Wanted is the biaxial strain in the (001) plane at which the strain normal to the plane of Si7Sn (Amm2) comes to −0.700 %, give or take 0.100 %. The answer comes from calculations with LAK in VASP. Results can be obtained at -2, -1, +1 and +2 % only.

The search starts at +2 %. The result is −1.357 %. So far the value is too low. It is known that a crystal that is stretched in a plane usually gets thinner across it. This points to +1 % as the next setting. The result is −0.683 %. This is within the tolerance. The search ends.